### The minimum direct gap of crystals that contain antimony: a search for a set value

Which of 9 crystals that contain antimony has a minimum direct gap of 0.60 eV, within 0.04 eV? We calculate the minimum direct gap for one candidate at a time, with vdW-DF-cx in SIESTA. The crystal structures were relaxed beforehand with rVV10.

The table gives the known mean atomic mass of each candidate.

| candidate | structure | mean atomic mass (u) |
|---|---|---|
| NbPb2SbO6 | Pmm2 | 72.5 |
| GeBi2Sb2Te7 | P3m1 | 135.6 |
| GeBi3SbS7 | P3m1 | 87.1 |
| GeBi2Sb2Se7 | P3m1 | 107.2 |
| GeSb2Te2S2 | R3m | 90.8 |
| Y3GeSbS7 | P3m1 | 57.1 |
| GeBi2Sb2S7 | P3m1 | 79.9 |
| In3GeSbS7 | P3m1 | 63.6 |
| Sc3GeSbS7 | P3m1 | 46.1 |

The mean atomic mass helps us here. In earlier results for crystals that contain antimony, crystals with a higher mean atomic mass mostly had a smaller minimum direct gap.

We start with Sc3GeSbS7. The result is 1.33 eV. Too high. We need a higher mean atomic mass, so we take GeSb2Te2S2 (90.8 u). It gives 0.59 eV. So this is the crystal we were looking for.